## Tuning the density of Si5Sn (P2_1/m) by biaxial strain in the (001) plane

Problem: find the biaxial strain in the (001) plane at which the density of Si5Sn (P2_1/m) reaches 3.143 g/cm³ within 0.008 g/cm³. The density is calculated with GFN1-xTB in tblite. Calculations are available only at the following settings: -2, -1, 0, +1 and +2 %.

The first run, at 0 %, gives 3.072 g/cm³. Present result: too low. Relevant relation: stretching a crystal usually lowers its density. Next setting: -2 %. Result at -2 %: 3.147 g/cm³.

The tolerance is met, and no further runs are needed. The search took two runs. Exact 3.143 g/cm³: about -1.89 %, by interpolation between runs.